We look for the shear strain between [001] and [110] at which Ir (fcc) has a mean nearest-neighbour distance of 2.717 Å, within 0.003 Å, and run PET-OMat-S calculations in UPET 0.3.1 to find it. Runs exist only at the following settings: 0, +2.25, +4.5 and +6.75 %.

The first run, at 0 %, gives 2.738 Å.

A value that is too high at the outermost setting leaves only one direction open. The search therefore tries +4.5 % next and obtains 2.695 Å.

A straight line through the two latest runs hits the target at roughly +2.2 %. At +2.25 %, the nearest available setting, the result is 2.716 Å.

That matches the target of 2.717 Å within the tolerance, and the search ends after three runs.

The table below gives each run in the sequence in which it took place.

```
strain (%)  mean nearest-neighbour distance (Å)
0                                         2.738
4.5                                       2.695
2.25                                      2.716
```